### Finding the pressure that gives Co3RuSi8 (C2/m) a chosen lattice parameter c

The aim is a lattice parameter c of 6.6401 Å for Co3RuSi8 (C2/m), within 0.0100 Å, and the setting to vary is the pressure. Each run is a PBE calculation in CP2K. Keep in mind that the only settings I am able to compute are 0, 5, 10 and 20 GPa.

I begin at 0 GPa, which gives 6.6981 Å. The current result is too high. I use the fact that pressure usually shortens the lattice parameters, so 5 GPa is the natural next step. It gives 6.6417 Å. The result lies within the tolerance of the target, so I am done after two runs.